## Tuning the strain normal to the plane of ZnPbS2 (Cm) by biaxial strain in the (010) plane

Aim: the biaxial strain in the (010) plane that brings the strain normal to the plane of ZnPbS2 (Cm) to -0.49 %, within 0.06 %. Method: PBEsol in GPAW 26.7.0. The protocol allows runs at -1.5, -0.75, +0.75 and +1.5 % and at no other settings.

The first run, at +0.75 %, gives -0.28 %. So far the value is too high. It is known that a crystal that is stretched in a plane usually gets thinner across it. I therefore choose +1.5 % as the next setting and obtain -0.53 %. With this the target is met, and I close the search after two runs.